The aim of this search is to identify, among 12 crystals of space group I4/mmm, one whose minimum direct gap equals 4.65 eV to within 0.20 eV. Each candidate was calculated individually with GPAW at the HSE06@PBE level. Structural relaxation had been carried out with PBEsol before the present calculations.

The following table gives the known mean atomic mass for every candidate.

```
candidate   mean atomic mass (u)
Rb2HgO2                    80.70
BaLi2Ta2O7                 52.09
K3BrCl2                    44.68
CaLi2Ta2O7                 43.99
Ca4Sb2O                    59.98
La2TeO2                    87.48
SrC2                       37.21
Ca4P2O                     34.04
Ca4As2O                    46.59
Ca4Bi2O                    84.90
Ca2SiO4                    24.61
MgC2                       16.11
```

Previous results for crystals of space group I4/mmm show a general tendency for the minimum direct gap to be smaller when the mean atomic mass is higher, and candidates were chosen with this in mind.

1. Starting with Ca4As2O, the calculated minimum direct gap is 2.37 eV.
2. The value lies below the target. The next candidate, MgC2, has a lower mean atomic mass of 16.11 u and yields 4.69 eV.

This is the crystal sought, identified after two runs.